### Setting the minimum direct gap of SnO2 (rutile) by adjusting the biaxial strain in the (100) plane

Using SIESTA at the LDA level, I search for the biaxial strain in the (100) plane that brings the minimum direct gap of SnO2 (rutile) to 0.68 eV, with a tolerance of 0.03 eV. Only the settings -2.25, -1.5, -0.75 and 0 % could be computed, so the answer has to be chosen from among them.

My first run, at -1.5 %, gives 0.91 eV. The value so far exceeds the target. To find the right direction, I make a second run at -0.75 % and find 0.69 eV. This matches the target of 0.68 eV within the tolerance, so I stopped the search after two runs.